The in-plane stress of Hf2NbO6 (P-3m1) and the biaxial strain in the (0001) plane needed to reach a given value

For Hf2NbO6 (P-3m1), we look for the biaxial strain in the (0001) plane that brings the in-plane stress to −10.86 GPa, allowing a deviation of 0.90 GPa, and we do so by running r2SCAN calculations in VASP 6.6.1. In answering this, we are restricted to the settings at which a run can be made, namely -3, -1.5, +1.5 and +3 %.

The first run, at −1.5 %, gives −4.88 GPa.

To correct a value that is too high, we use the fact that more stretching needs more tensile stress. It points to −3 % as the next setting, for which we find −10.50 GPa.

The result therefore lies close enough to the target of −10.86 GPa, and we stop after two runs.